## Crystals that contain calcium: search for a given band gap

Goal: find among 10 crystals that contain calcium a crystal whose band gap is 4.5 eV, within 0.2 eV. Each candidate was calculated separately with r2SCAN in GPAW. All calculations started from structures that had been relaxed with PBE. The table below gives the known mean atomic mass of each candidate.

| candidate | mean atomic mass (u) |
|---|---|
| SrCaSn2O6 (Fm-3m) | 46.11 |
| CaZr2PbO6 (P4/mmm) | 52.57 |
| CaFeCoSb2 (I-4m2) | 79.68 |
| Sr2CaMgF8 (I4/mmm) | 32.63 |
| CaZrGa2Pb2 (Amm2) | 114.19 |
| CaMnSi (P4/nmm) | 41.03 |
| BaCa2AsP (P4mm) | 64.68 |
| Ca2WSeO8 (I-4) | 39.25 |
| CaCuSi (P-62m) | 43.90 |
| CaGe (Cmcm) | 56.35 |

For crystals that contain calcium, earlier results indicated that the band gap is mostly smaller where the mean atomic mass is higher. The choice was guided by this.

We started with Sr2CaMgF8, which gave 6.9 eV. Since the result was too high, we chose CaGe, with a higher mean atomic mass (56.35 u). Its result was 0.0 eV. The last two results, on a straight line, pointed to a mean atomic mass of about 40.88 u. Among those left, CaMnSi (41.03 u) was nearest. Its result was 0.0 eV. This was too low, so a crystal with a lower mean atomic mass came next: Ca2WSeO8, whose mean atomic mass is 39.25 u. It gave 4.4 eV. That matched the target of 4.5 eV, and no further crystals were checked.